**Al5InAs5P (Cm): formation energy against share of Al replaced by Ga**

At which share of Al replaced by Ga does the formation energy of Al5InAs5P (Cm) come to -0.40 eV/atom? The answer is found by calculations with PBEsol in VASP 6.6.1. A deviation of up to 0.01 eV/atom is accepted. Calculations are restricted to the settings 0, 40, 60, 80 and 100 %.

The starting setting is 60 %. The calculated value there is -0.34 eV/atom. The target is lower than this result. A second point is needed to find the direction. At 100 %, the value is -0.29 eV/atom. Fitting a straight line to the last two runs gives an estimate of 12 %. The run is made at 0 %, the nearest available setting. The result is -0.40 eV/atom. The result matches the target of -0.40 eV/atom within the tolerance. No further runs are needed.